# Screening crystals that contain phosphorus for a specified transverse speed of sound

The question considered is which of 9 crystals that contain phosphorus reaches a transverse speed of sound of 3.9 km/s, with a tolerance of 0.1 km/s. The transverse speed of sound is computed candidate by candidate, with PET-MAD-S 1.6 in UPET. The mean atomic mass, known for all candidates, is given in the table below.

\begin{tabular}{lrr}
\hline
candidate & structure & mean atomic mass (u) \\
\hline
B2PN & R3m & 16.65 \\
Ga4As3P & Pmm2 & 66.83 \\
Al7Sb2As4P & R3m & 54.50 \\
AlInP2 & P3m1 & 50.94 \\
Ta3NbAs2P2 & Cm & 105.94 \\
GaP & R-3m & 50.35 \\
Ga2InSb2P & I-4m2 & 88.13 \\
Zr2Ge2PBr & P4mm & 73.10 \\
InP & rock salt & 72.90 \\
\hline
\end{tabular}

Earlier results for crystals that contain phosphorus show that those with a higher mean atomic mass mostly have a lower transverse speed of sound. This guides the choice of the next candidate. The first calculation, for AlInP2, yields 3.2 km/s. This result is too low. A crystal with a lower mean atomic mass is therefore next. This is GaP, with a mean atomic mass of 50.35 u. It gives 3.5 km/s. Too low, so the search moves to a lower mean atomic mass. B2PN, with 16.65 u, gives 7.2 km/s. The search ended without a match. Taken together, the results so far and the search rule place the wanted crystal at a mean atomic mass between 16.65 u and 50.35 u, but none of the untried candidates falls in that range. The closest result was that of GaP, at 3.5 km/s.